### Selecting among crystals that contain tin by maximum instantaneous d-shell moment

Which of 11 crystals that contain tin has a maximum instantaneous d-shell moment of 3.8 μB, within 0.1 μB? To answer this, the maximum instantaneous d-shell moment is calculated for one candidate at a time with PBEsol+DMFT in w2dynamics. All crystal structures were relaxed beforehand with r2SCAN. The calculations assume a paramagnet at 600 K. Previous calculations give the maximum lasting d-shell moment for each of the candidates. These values are set out in the table that follows.

| candidate | structure | max. lasting moment of a d shell (μB) |
|---|---|---|
| RhSn2 | fluorite | 0.000 |
| Zr6NiSn2 | P-62m | 0.038 |
| CoNi6Sn | P4/mmm | 1.498 |
| Fe2RuSn | F-43m | 2.636 |
| V2SnC | P6_3/mmc | 0.219 |
| TiPdSn | half-Heusler | 0.000 |
| Pd3Sn | Cu3Au type | 0.019 |
| TiSnS4 | I-4 | 0.000 |
| Mn3Sn | Fm-3m | 3.674 |
| NiPdSn4 | P4/mmm | 0.058 |
| NiCuAu2Sn4 | C2/m | 0.035 |

The choice is guided by earlier results for crystals that contain tin: within that group, those with a larger maximum lasting d-shell moment mostly show a larger maximum instantaneous d-shell moment.

The first calculation, for TiSnS4, yields 1.5 μB. The result is below the target, which points to a crystal with a larger maximum lasting d-shell moment. Mn3Sn, whose maximum lasting d-shell moment is 3.674 μB, gives 3.8 μB. The search therefore ends here, after two runs, with this crystal as the answer.